This page records a search among 15 crystals of three elements for a maximum zone-centre phonon frequency without LO shift of 633.9 cm⁻¹, within 30.0 cm⁻¹. Each candidate is calculated in turn with PW91 in SIESTA.

For reference, mean nearest-neighbour distance is listed below for all candidates, taken from calculations made earlier.

```
candidate  structure  mean nearest-neighbour distance (Å)
AlInP2         P-4m2                                 2.45
HgSnS2        P4/mmm                                 2.83
PdPbS2          Imma                                 2.49
TaInO2         P-6m2                                 2.21
Al2CuAg         Imm2                                 2.67
WMoO6          Fm-3m                                 1.91
Mg2TeS         P-4m2                                 2.60
ScInO3      P6_3/mmc                                 2.10
MgSc2Al      Heusler                                 3.01
Al2NiCu       P4/mmm                                 2.53
Li2InNi        F-43m                                 2.69
Na3BrCl2       P-6m2                                 2.89
MgSiN2           R3m                                 1.80
Li2MgSb     P6_3/mmc                                 2.80
BaSb2O6        P-31m                                 2.13
```

For crystals of three elements, earlier results indicate that the maximum zone-centre phonon frequency without LO shift is mostly lower when the mean nearest-neighbour distance is larger. This trend was applied when selecting candidates.

1. The search is started with Na3BrCl2. Its maximum zone-centre phonon frequency without LO shift is found to be 241.2 cm⁻¹.
2. Since the value is too low, a smaller mean nearest-neighbour distance is looked for. TaInO2 (2.21 Å) is chosen and gives 572.3 cm⁻¹.
3. Following a straight line through the last two results, a mean nearest-neighbour distance of about 2.08 Å should fit. ScInO3, with 2.10 Å, is the nearest remaining and gives 627.4 cm⁻¹.

Since the result lies within the tolerance of the target, the search among the crystals is ended here, after three runs.